## Which pressure brings Re2WSnTe8 (Pm) to the set volume per atom

Target: a volume per atom of 23.5 Å³ for Re2WSnTe8 (Pm), within 0.1 Å³, to be reached by adjusting the pressure. Runs use PBE+D3(BJ) in VASP. Possible settings: 0, 2, 4, 6 and 8 GPa only.

First run at 0 GPa gives 25.4 Å³.

Pressure lowers the volume per atom. With the current value too high, that points to 4 GPa, which gives 23.5 Å³. 4 GPa meets the target with 23.5 Å³, after two runs.